**Target volume per atom of Si2GeSn (P3m1) and the corresponding strain along [11-20] under uniaxial stress**

This memo sets out a search for the strain along [11-20] under uniaxial stress giving Si2GeSn (P3m1) a volume per atom of 24.194 Å³ within 0.020 Å³, using LDA calculations in SIESTA 5.4.2. The settings that can be calculated are 0, +0.75, +1.5 and +2.25 %. Values in between cannot be run.

The initial run was made at 0 % and gave 23.939 Å³. The value so far is too low. Since stretching a crystal usually gives it more volume, the next setting is +0.75 %, on the side this indicates. It gives 24.047 Å³. On a linear estimate the target lies at roughly +1.77 %, so the next run was at +1.5 %. It gives 24.154 Å³. Moving the right way, but not far enough: the search continued to +2.25 %, giving 24.256 Å³. Neither +1.5 % nor +2.25 % gives a result within tolerance, although the target of 24.194 Å³ lies between them and no setting sits between the two. The closer of the pair is +1.5 %, with 24.154 Å³. Interpolating linearly gives an estimate of about +1.79 %.

The runs described above are listed below in the order in which they were carried out.

| strain (%) | volume per atom (Å³) |
|---|---|
| 0 | 23.939 |
| 0.75 | 24.047 |
| 1.5 | 24.154 |
| 2.25 | 24.256 |